Here is how I searched 12 films that contain nickel for a maximum atomic spin moment of 2.82 μB, to within 0.10 μB. Each candidate was calculated separately with PBE in Quantum ESPRESSO. Earlier calculations give the density of states near the Fermi level for each candidate, as follows:

\begin{tabular}{lrrr}
\hline
candidate & crystal structure & film & DOS within 0.2 eV of the Fermi level (states/eV per atom) \\
\hline
CoNi3PdPt(100) & – & 13 Å, Pd at the surface & 1.4 \\
Ni3Cu(10-10) & – & 9 Å, Cu at the surface & 1.6 \\
InNi3(111) & Cu3Au type & 4.3 Å & 1.3 \\
MnNiAs(110) & half-Heusler & 4.0 Å & 0.7 \\
Co3NiCu(010) & Imm2 & 5.3 Å & 1.2 \\
NiCu(110) & C2/m & 7.2 Å & 1.3 \\
Ni3Pd(111) & – & 8 Å, Ni at the surface & 1.8 \\
Fe5Ni(010) & Cmmm & 18.1 Å & 0.9 \\
CoNiB(110) & Fmmm & 7.2 Å & 1.0 \\
MnNi(110) & CsCl type & 6.2 Å & 0.7 \\
Ni2Au3(111) & – & 12 Å, Ni at the surface & 1.5 \\
CoNiPt2(110) & Pmmm & 6.5 Å & 1.3 \\
\hline
\end{tabular}

For films that contain nickel, previous results suggest that a higher density of states near the Fermi level tends to mean a smaller maximum atomic spin moment, and I picked candidates accordingly.

I started with Co3NiCu(010), whose maximum atomic spin moment came out at 1.95 μB.

As the last result was too low, the search moved to a lower density of states near the Fermi level and took Fe5Ni(010) (0.9 states/eV per atom), giving 2.81 μB.

So this is the crystal I was looking for, and I stopped after two runs.